## Setting the mean nearest-neighbour distance of Au (fcc) by varying the share of Au replaced by Co

We search for the share of Au replaced by Co that sets the mean nearest-neighbour distance of Au (fcc) to 2.9442 Å within 0.0200 Å. Each run uses MACE-MPA-0 in MACE. Calculations are available only at 0, 25, 50, 75 and 100 %.

The initial setting is 25 %. It yields 2.8606 Å. This value is too low. One run does not show the direction, so we try 75 %. It gives 2.6176 Å. A straight line through the last two runs reaches the target near 8 %. The nearest available setting is 0 %. It gives 2.9462 Å. This agrees with the target within the tolerance, and the search ends.

All runs are listed below in the order in which they were made.

| share replaced (%) | mean nearest-neighbour distance (Å) |
|---|---|
| 25 | 2.8606 |
| 75 | 2.6176 |
| 0 | 2.9462 |